This section determines which thickness of a film with (110) faces brings the minimum direct gap of ZnTe (zinc blende) to 2.387 eV within 0.040 eV, using HSE06@PBE in GPAW 26.7.0. The geometries had been optimized with PBE prior to the calculations reported here. Calculations are available only at 4.4, 6.6, 8.7 and 10.9 Å.

Beginning at 6.6 Å, the calculation returns 2.557 eV.

A value above the target after one run leaves the direction open, so the next run is placed at 10.9 Å. The result is 2.397 eV. The result is close enough to 2.387 eV to lie within the tolerance, so the search stops here.